We are looking for a crystal with a maximum zone-centre phonon frequency without LO shift of 146.8 cm⁻¹, within 20.0 cm⁻¹, among 15 crystals that contain tin. The maximum zone-centre phonon frequency without LO shift of each candidate is calculated with PET-OMat-S in UPET, one by one. To guide the search, the mean atomic mass of each candidate is listed below:

```
candidate	mean atomic mass (u)
Sn4PbTe2S3 (R3m)	103.34
SiSn6Pb5 (P1)	148.03
Si9Sn (I-4)	37.15
LaYRh6Sn4 (P6/mmm)	110.01
AgAu2Sn (P-6m2)	155.13
MgSnSbP (I2_12_12_1)	73.94
CdCuAgSnSe4 (I-4)	89.80
CsSnI2Cl (Pmmm)	108.17
Ga2SnTe (I-42d)	96.44
SnSeSN2 (I-4m2)	51.55
Sn2SeS (P4/mmm)	87.11
Al4Sn (R-3m)	45.33
MgSnBiP (I2_12_12_1)	95.74
Cd2Ni3Sn2 (C2/m)	91.19
Mn3Fe3Sn2N2 (P-4m2)	59.78
```

Earlier results for crystals that contain tin offer a useful guide: those with a higher mean atomic mass mostly have a lower maximum zone-centre phonon frequency without LO shift. We start with CdCuAgSnSe4, which comes out at 208.9 cm⁻¹. The result is above the target, so we turn to a crystal with a higher mean atomic mass, namely Sn4PbTe2S3 (103.34 u), which gives 208.1 cm⁻¹. That is too high, so the next pick has a higher mean atomic mass: LaYRh6Sn4, at 110.01 u. It gives 271.0 cm⁻¹. Contrary to the rule of thumb, LaYRh6Sn4 takes us further from the target. The mean atomic mass is clearly not the whole story, but the search continues. We're over the target, so the next candidate should have a higher mean atomic mass. SiSn6Pb5 has 148.03 u, and it comes out at 270.8 cm⁻¹. That is too high, so the next pick has a higher mean atomic mass: AgAu2Sn, at 155.13 u. It gives 154.1 cm⁻¹. So this is the crystal we set out to find, and it took five runs to get there.